The effective electron mass of 9 crystals of space group P-43m that contain oxygen is not yet known. One with 0.381 mₑ, within 0.020 mₑ, is wanted. They are calculated one at a time with r2SCAN in the unnamed plane-wave code. Earlier calculations give the band gap for each candidate. They are listed below.

\begin{tabular}{lr}
\hline
candidate & band gap (eV) \\
\hline
Be4SO3 & 3.35 \\
Ag4SO & 1.07 \\
KLi7O4 & 4.64 \\
K7LiO4 & 2.27 \\
Zn3CdO4 & 0.74 \\
ZrHf3O8 & 4.87 \\
Cu4SO & 1.46 \\
K5Li3O4 & 2.56 \\
Be4Se3O & 2.06 \\
\hline
\end{tabular}

Earlier results on crystals of space group P-43m that contain oxygen give a trend. Where the band gap is larger, the effective electron mass is mostly larger. The choice of candidate follows it.

The first calculation, for ZrHf3O8, gives 1.054 mₑ. Since this exceeds the target, the search moves to a smaller band gap. Ag4SO has 1.07 eV and gives 0.390 mₑ. This crystal is the one sought. No further candidates need checking.